# A worked example: the transverse speed of sound of SrS (rock salt) as a function of the share of S replaced by Se

Suppose we need the transverse speed of sound of SrS (rock salt) to be 2.99 km/s, to within 0.03 km/s. At which share of S replaced by Se does that happen? Calculations with PBEsol in VASP 6.6.1 can tell us. Keep in mind that runs can only be done at the following settings: 0, 25, 50, 75 and 100 %.

At 75 %, the first run comes out at 2.62 km/s.

Too low so far. One run is not enough to tell the direction, so the next calculation is at 100 %, giving 2.51 km/s.

Because the last step took us away from the target, the next setting is 50 %, on the opposite side, giving 2.75 km/s.

Right direction, not far enough. So the next setting is 0 %, and the result is 3.05 km/s.

The runs at 0 % and 50 % enclose the target, so we try 25 % between them. The result is 2.89 km/s.

At the end we have to accept that no setting fits. The target, 2.99 km/s, falls between the results for the neighbouring settings 0 % and 25 %, and neither is within the tolerance. Closest is 0 %, at 3.05 km/s. If we join the two results with a straight line, it crosses the target at about 9 %.